This section reports on a search for the strain along [0001] under uniaxial stress at which NiTe (NiAs type) attains a density of 8.50 g/cm³, with a tolerance of 0.01 g/cm³. All runs use PET-OMat-S in UPET 0.3.1. Only the settings -3, -2, -1 and 0 % are open to calculation in the present work.

The initial run was made at -2 % and produced 8.47 g/cm³. It is established that stretching a crystal usually lowers its density. Given that the value so far is too low, the next setting to examine is -3 %, and its result is 8.50 g/cm³. The search is therefore complete, having required two runs in total.